This section determines the pressure that gives SnSiO4 (Pmmm) a band gap of 3.05 eV, within 0.05 eV, from r2SCAN calculations in VASP. The available settings are limited to 0, 5, 10 and 20 GPa.

A first run at 20 GPa gives a value of 3.50 eV.

Because the first run already sits at the end of the available range and its result is too high, the search continues on the one remaining side with 10 GPa, which yields 3.07 eV. This satisfies the tolerance, and the search concludes.